To answer at which biaxial strain in the (001) plane the minimum direct gap of In2Ge2O7 (C2/m) reaches 2.66 eV within 0.01 eV, runs with r2SCAN in the unnamed plane-wave code are carried out. Only the settings 0, +0.5, +1 and +1.5 % were available for the runs.

Starting at +1.5 %, the calculation gives 2.61 eV. Because the opening run already used the outermost setting and came out too low, the search could move in one direction only. The next run used +0.5 %, with the result 2.70 eV. According to a linear estimate from the last two runs, the target lies near +0.94 %. The closest available setting, +1 %, gives 2.66 eV. Since this result is close enough to the target of 2.66 eV, the search ends.